The task is to find which of 13 crystals that contain tantalum has a density of 14.93 g/cm³, within 0.20 g/cm³. The density is calculated for one candidate at a time, with PET-OMat-S in UPET.

For every candidate, the mean atomic mass is already known. It is given in the table below.

```
candidate     structure  mean atomic mass (u)
TaW2C3             Amm2                    97
HfTaNb2N4          Pmm2                    75
TaNbV2N4             Pm                    54
TaMnN2            P-6m2                    66
TaVCN            P4/mmm                    64
HfTa2C3            Immm                    96
TaVSi4             C222                    57
TaWMoN3              R3                    84
ScHf2TaO8           I-4                    59
TiTaNbC3          P-3m1                    60
HfTa2N3            P2/m                    97
Zr2Ta3             R-3m                   145
Hf3Ta3Al6C10      P-3m1                    62
```

Within crystals that contain tantalum, the density is mostly higher where the mean atomic mass is higher. This rule from earlier results directs the search.

Candidate 1 is TaNbV2N4, with a density of 9.06 g/cm³. This is below the target. The next crystal is TaW2C3, whose mean atomic mass of 97 u is higher. It gives 14.87 g/cm³. This value is close enough to the target. No further crystal is checked.